# Which biaxial strain in the (110) plane gives Al2GaAs3 (I-4m2) the mean nearest-neighbour distance we want?

Here the task is to tune the biaxial strain in the (110) plane until the mean nearest-neighbour distance of Al2GaAs3 (I-4m2) is 2.480 Å, within 0.001 Å. The runs are done with SCAN in VASP. Keep in mind that runs exist for 0, +1, +2 and +3 % only.

The first run, at 0 %, gives 2.454 Å. The current value is too low. We know that stretching a crystal usually moves its atoms apart. That points to +1 % as the next setting, and it gives 2.462 Å. A linear estimate based on the last two runs points to about +3.2 %. We take the nearest available setting, +3 %, which gives 2.480 Å. That is close enough to the target of 2.480 Å, and we stop after three runs.